## Matching a desired minimum direct gap within a set of crystals that contain chlorine

The task is to pick, from 12 crystals that contain chlorine, a crystal with a minimum direct gap of 2.57 eV within 0.10 eV. We calculate the minimum direct gap with PBEsol in FLEUR, one candidate at a time. All structures were first relaxed with r2SCAN and then used as they were. The candidates and their known mean atomic mass are these:

```
candidate  structure  mean atomic mass (u)
KICl2           R-3m                 59.22
CsPbBrCl2     P4/mmm                 98.18
Ba2NCl          R-3m                 81.03
Rb2PtCl6       Fm-3m                 64.30
K2LiScCl6      Fm-3m                 34.28
Li2HCl          R-3m                 12.58
KAgCl2         P-3m1                 54.47
Cs3ScCl6       Fm-3m                 65.64
RbK2Cl3         Immm                 45.00
PbBrCl        P4/nmm                107.52
Rb2ZrCl6       Fm-3m                 52.76
Cs2TiCl6       Fm-3m                 58.49
```

Earlier results for crystals that contain chlorine show that those with a higher mean atomic mass mostly have a smaller minimum direct gap. This guides the choice of the next candidate.

The first candidate is Rb2PtCl6, and its minimum direct gap comes out as 1.76 eV. This is too low, so we turn to a crystal with a lower mean atomic mass: RbK2Cl3, with 45.00 u. It gives 4.93 eV. A linear estimate from the last two results suggests a mean atomic mass near 59.37 u. The closest remaining candidate is KICl2, at 59.22 u, which yields 2.36 eV. The last two results, taken along a straight line, point to a mean atomic mass of about 58.06 u. Among those left, Cs2TiCl6 with 58.49 u is nearest, and it gives 2.24 eV. The result for Cs2TiCl6 moved away from the target, against the rule of thumb, so the mean atomic mass is evidently not all that matters. Since the result is too low, we move to Rb2ZrCl6, whose mean atomic mass of 52.76 u is lower. Its result is 3.51 eV. A straight line through the last two results puts the target at a mean atomic mass of about 57.00 u. Of the remaining candidates, KAgCl2 comes nearest with 54.47 u, and it gives 2.58 eV. The result agrees with 2.57 eV within the tolerance, so this is the crystal that was sought.